The aim is to find the strain along [1-100] under uniaxial stress that gives VSnSeS3 (P3m1) a density of states near the Fermi level of 0.329 states/eV per atom, within 0.004 states/eV per atom. This is worked out with a series of calculations using PBE+D3(BJ) in GPAW. Runs are possible at -3.6, -2.4, -1.2 and 0 %, and at no other settings.

At 0 %, the first calculation comes out at 0.413 states/eV per atom.

The opening run sat at one end of the range of settings, and its value was too high. With only one direction left to explore, we move to -1.2 %, which produces 0.385 states/eV per atom.

The last two runs, joined by a straight line, reach the target at roughly -3.6 %. So the next run is at -3.6 %, the nearest setting available, giving 0.329 states/eV per atom.

This is close enough to the target of 0.329 states/eV per atom, and the search stops.